**Finding the right biaxial strain in the (001) plane for a chosen minimum direct gap in Mg4SiSnO8 (F-43m)**

At which biaxial strain in the (001) plane does the minimum direct gap of Mg4SiSnO8 (F-43m) reach 3.02 eV, within 0.02 eV? Calculations with PBE+D3(BJ) in CP2K can answer this. The crystal structures were relaxed beforehand with a different method, PBE. Runs were possible at a fixed set of settings only. These were -1.5, 0, +1.5 and +3 %.

The first run is at 0 %. It gives 3.17 eV. That is too high. One run does not show which way to go, so we try +1.5 %. It gives 3.01 eV. This is close enough to the target of 3.02 eV. The search stops after two runs. An interpolation between the runs puts the exact value of 3.02 eV at about +1.41 %.